**A search of crystals of space group P4/mmm for a given effective electron mass**

Which of 11 crystals of space group P4/mmm reaches an effective electron mass of 0.22 mₑ, within 0.02 mₑ? Candidates are calculated one after another with r2SCAN+rVV10 in VASP 6.6.1. For each candidate, the band gap is available from earlier calculations. The values are as follows.

| candidate | band gap (eV) |
|---|---|
| BaSrHf2O6 | 4.2 |
| LuMgNO | 1.3 |
| LaLuAl2O6 | 3.7 |
| NaYSn2O6 | 2.5 |
| SrMgO2 | 2.5 |
| Rb2CaH2Cl2 | 4.2 |
| BaSrZr2O6 | 3.8 |
| SrZr2PbO6 | 3.6 |
| LaMgNO | 0.6 |
| Ba2TiPbO6 | 1.2 |
| ScInN2 | 1.0 |

Among crystals of space group P4/mmm, a larger band gap has mostly gone with a larger effective electron mass in earlier results. The search uses this to choose candidates. The search starts with LaLuAl2O6: effective electron mass is 0.51 mₑ. To bring the value down, SrMgO2 (band gap 2.5 eV, so smaller) is tried: 0.30 mₑ. The result is above target. Next is LuMgNO, with a smaller band gap of 1.3 eV, giving 0.23 mₑ. With this result inside the tolerance, this crystal is the answer. The search ends.